We run VASP 6.6.1 with HSE06+D3 on CO2 (Pbcn) and change the pressure until the band gap lands on 8.390 eV, within 0.020 eV. The runs are limited to 0, 1.5, 3 and 4.5 GPa, and nothing in between.

At 0 GPa, our first calculation gives 8.349 eV. Starting at an end of the range, we get a value that is too low. That leaves one direction to search in. 1.5 GPa comes next and gives 8.445 eV. No setting does the job. The neighbours 0 GPa and 1.5 GPa bracket 8.390 eV, but both miss the tolerance. Of the two, 0 GPa gets nearest, with 8.349 eV. Interpolating linearly between them, we would hit 8.390 eV at about 0.6 GPa.